Finding a wanted formation energy among crystals of four elements

Find one of 9 crystals of four elements whose formation energy is −0.25 eV/atom, within 0.04 eV/atom. You compute the candidates one after another using LDA in CP2K. Earlier calculations give the volume per atom for every candidate. We collect these values in the following table.

| candidate | structure | volume per atom (Å³) |
|---|---|---|
| Al2Ga3InAs6 | P3m1 | 23.11 |
| GaGeSb3Te7 | P3m1 | 29.05 |
| YSc3InN5 | R3m | 11.78 |
| Ga3InSb3As | Cm | 27.71 |
| Ga4TeSeS2 | P3m1 | 23.52 |
| Sc2AlIn2N5 | Imm2 | 11.01 |
| GeSnTeSe | R3m | 25.97 |
| Ge2Bi2Te3Se2 | Cm | 29.00 |
| Cu4HgSe2S3 | Cm | 18.85 |

The choice follows a trend from earlier results for crystals of four elements. Where the volume per atom is larger, the formation energy is mostly higher as well. You start with Al2Ga3InAs6, which gives −0.35 eV/atom. To raise the value, you take Ga4TeSeS2, with a larger volume per atom (23.52 Å³), and obtain −0.56 eV/atom. The result for Ga4TeSeS2 moves away from the target, against the rule of thumb, so the volume per atom is not all that counts. The search continues. Since the value falls short of the target, Ga3InSb3As comes next, with a larger volume per atom of 27.71 Å³. It gives −0.16 eV/atom. A straight line through the last two results puts the target at a volume per atom of about 26.77 Å³. Of the candidates left, GeSnTeSe comes nearest with 25.97 Å³, and it gives −0.22 eV/atom. That matches the target of −0.25 eV/atom, and the search ends after four runs.